The mean nearest-neighbour distance of YOs2 (P6_3/mmc) depends on the biaxial strain in the (0001) plane. We look for the biaxial strain in the (0001) plane at which it equals 2.7152 Å, within 0.0060 Å. All runs use PBEsol in GPAW. The calculations are limited to the settings -4.5, -3, -1.5 and 0 %.

At 0 %, the calculation gives 2.7521 Å.

The value so far is too high. We know that stretching a crystal usually moves its atoms apart. This tells us which side to search. The next setting is -3 %, and it gives 2.6983 Å.

A linear estimate from the last two runs gives about -2.1 %. The nearest setting we can use is -1.5 %. There the value is 2.7273 Å.

Look at the neighbouring settings -3 % and -1.5 %. Their results bracket 2.7152 Å. Both miss the tolerance. The best available choice is -1.5 %, at 2.7273 Å. Interpolating linearly gives an estimate of about -2.1 %.

The table below lists all runs described above. They appear in the order in which they were made.

| strain (%) | mean nearest-neighbour distance (Å) |
|---|---|
| 0 | 2.7521 |
| -3 | 2.6983 |
| -1.5 | 2.7273 |